Question: which of 10 crystals of space group I4/mmm has an elastic constant C33 of 123 GPa, within 9 GPa? Elastic constant C33 was calculated one candidate at a time with SevenNet-0 in SevenNet 0.13.0.

The table lists the volume per atom for each candidate, from previous calculations.

```
candidate  volume per atom (Å³)
WGe2                      15.51
Na2Li2I2O                 22.78
Sc2SeO2                   14.98
Ga2SeO2                   13.62
CoNi2Sn6                  20.59
Hf4CN2                    13.69
Ba4CdO5                   20.59
FeNi2                     10.73
In2Co                     18.81
Ce2AsO2                   18.84
```

Among crystals of space group I4/mmm, a larger volume per atom has mostly gone with a lower elastic constant C33 in earlier results, so the search uses that. WGe2 first: 303 GPa. Since the value is too high, a larger volume per atom is needed. Na2Li2I2O, with 22.78 Å³, gives 27 GPa. That is below target. Next is Ce2AsO2, with a smaller volume per atom of 18.84 Å³. Result: 116 GPa. Ce2AsO2 is on target at 116 GPa. That took three runs.